Using TPSS in VASP, we calculate the density of states near the Fermi level of one candidate after another from 9 crystals of four elements until one comes within 0.020 states/eV per atom of 0.108 states/eV per atom. The geometries were not relaxed with the method used here but beforehand with r2SCAN+D3(BJ). The mean atomic mass is already known for every candidate and is listed in the table below.

| candidate | mean atomic mass (u) |
|---|---|
| Ta2MoSe4S2 (P3m1) | 93.09 |
| NbMo2Se3S3 (P3m1) | 68.66 |
| Ta2ReSe4S2 (P3m1) | 103.12 |
| Ta2WSe4S2 (P3m1) | 102.86 |
| Ta2SnSe4S2 (P3m1) | 95.62 |
| AlB3SbN3 (Pmm2) | 27.90 |
| ScIn2AsP2 (P-6m2) | 68.58 |
| GaHgSeS (R3m) | 95.34 |
| NbPtTe2Se2 (Pm) | 116.85 |

Among crystals of four elements, a higher mean atomic mass has mostly gone together with a higher density of states near the Fermi level in earlier results, and this is used to choose among the candidates.

Starting with Ta2SnSe4S2, we obtain a density of states near the Fermi level of 0.538 states/eV per atom. Since the value exceeds the target, the next candidate should have a lower mean atomic mass. This is ScIn2AsP2, at 68.58 u, which yields 0.096 states/eV per atom. That matches the target, 0.108 states/eV per atom, and the search ends here.